### Dependence of the band gap of CaS (rock salt) on share of S replaced by Se

The aim is to find the share of S replaced by Se at which the band gap of CaS (rock salt) reaches 1.926 eV, within 0.010 eV. This is determined by calculations with LDA in FLEUR. All structures were relaxed beforehand with PBEsol, and these geometries were kept for the present calculations. Runs can be carried out at 0, 25, 50, 75 and 100 % and at no other settings.

Starting at 25 % gave 1.996 eV.

Being above the target, this value calls for a second run to show which way to go. At 50 %, 1.920 eV was obtained.

The required value of 1.926 eV is reproduced within the tolerance. No further settings were tried.

If exactly 1.926 eV is required, interpolation between the runs gives a setting of about 48.0 %.